# Search over the pressure for a target volume per atom of V2MoS6 (P4_2/mnm)

We searched for the pressure that brought the volume per atom of V2MoS6 (P4_2/mnm) to 16.009 Å³, within 0.100 Å³, using PET-OMAD-S calculations performed with UPET 0.3.1. The grid of settings comprised 0, 5, 10 and 15 GPa only.

The first run, at 0 GPa, gave 16.905 Å³. The value obtained so far was too high. Since pressure lowers the volume per atom, the next run used 10 GPa, which gave 15.694 Å³. Since the results at 0 GPa and 10 GPa bracketed the target, 5 GPa was chosen next and gave 16.230 Å³. No available setting reproduced the target of 16.009 Å³ within the tolerance. It lay between the results for the neighbouring settings 5 GPa and 10 GPa. The better of these was 5 GPa, with 16.230 Å³, and a straight line through both results crossed the target at approximately 7.1 GPa.